At what volume per atom does Rh (diamond) reach a pressure of −0.2 GPa, to within 1.0 GPa? To find out, we run revPBE calculations in VASP 6.6.1 at several settings. Calculations are possible at 19.649, 20.503, 21.357, 23.066 and 23.92 Å³, and at no other settings.

Our first setting is 20.503 Å³, which gives 5.5 GPa. We know that a smaller volume means a higher pressure. With the current value too high, the workflow steps to 23.066 Å³ and obtains −7.4 GPa. Drawing a straight line through the last two points puts the target near 21.64 Å³. We run at 21.357 Å³, the closest setting we can use, and get 0.0 GPa. This is within the tolerance of the target, so the search stops here.